**Finding the pressure that gives CsO2 (I4/mmm) a target mean nearest-neighbour distance**

At which pressure does the mean nearest-neighbour distance of CsO2 (I4/mmm) reach 1.86 Å, within 0.01 Å? Answered by PBEsol calculations in VASP 6.6.1. Settings other than 0, 2, 4 and 6 GPa cannot be run.

Run 1, at 4 GPa, gives 1.82 Å. The result so far is too low, and pressure usually brings the atoms closer together. 2 GPa is therefore next and gives 1.84 Å. A straight line through the last two runs reaches the target near 0.0 GPa. The nearest available setting is 0 GPa, which gives 1.86 Å. That meets the target of 1.86 Å within tolerance after three runs. Search complete.